This section describes how I searched for the strain along [010] under uniaxial stress at which the density of ThO2 (Pnma) equals 10.99 g/cm³ within 0.01 g/cm³, with calculations at the PBEsol level in VASP 6.6.1. Only -2, -1, 0, +1 and +2 % can be used as settings.

A first run at 0 % results in 10.89 g/cm³.

The value so far is too low. Since stretching a crystal usually lowers its density, I moved to -2 %, which gave 11.00 g/cm³.

That is close enough to the target of 10.99 g/cm³, and no further runs were needed.

Interpolated between the calculated points, the setting for exactly 10.99 g/cm³ is roughly -1.82 %.